For BaTiO3 (P4mm), the density should come to 6.154 g/cm³, within 0.007 g/cm³. Calculations with PBEsol in SIESTA 5.4.2 determine the biaxial strain in the (001) plane needed. Calculations are available only at the following settings: -1.5, -0.75, 0, +0.75 and +1.5 %.

The first run, at 0 %, gives 6.090 g/cm³.

So far the result is too low. It is known that stretching a crystal usually lowers its density. The search therefore continues with -0.75 % and obtains 6.122 g/cm³.

The last two runs, joined by a straight line, point to about -1.50 %. The run at -1.5 %, the nearest setting, gives 6.151 g/cm³.

The search is complete, since the result now meets the target of 6.154 g/cm³ within the tolerance. It used three runs.

The following table summarises each of these runs in the order in which they were made.

```
strain (%)  density (g/cm³)
0                     6.090
-0.75                 6.122
-1.5                  6.151
```